A formation energy of −2.9715 eV/atom, within 0.1000 eV/atom, is wanted from one of 12 crystals that contain tantalum. Calculations with r2SCAN in VASP 6.6.1 test the candidates one after another.

We already know the mean nearest-neighbour distances from earlier calculations. They are:

```
candidate,structure,mean nearest-neighbour distance (Å)
TaCl4,P4/mcc,2.537
TaCu,P4/nmm,2.634
Li2TaNbO6,Fm-3m,2.128
TaNb3N4,Imm2,2.222
Hf4TaNb2C7,Cm,2.258
TaNbW2S7O,Cm,2.266
Y3TaO7,Cmcm,2.088
Ta2Nb2CN3,I4/mmm,2.191
ZrTa3C2,C2/m,2.209
Ta2NbW3,Cmmm,2.780
Sc2TaNbO8,Immm,1.996
Ta2O5,I4/mmm,1.910
```

Earlier results for crystals that contain tantalum link the two properties: a larger mean nearest-neighbour distance usually means a higher formation energy. We use this to choose.

The first calculation, for Ta2Nb2CN3, gives a formation energy of −1.0078 eV/atom. We need to come down, so we choose Ta2O5, whose mean nearest-neighbour distance is smaller, at 1.910 Å. This gives −2.9377 eV/atom. The target was −2.9715 eV/atom, and this crystal meets it. We stop after two runs.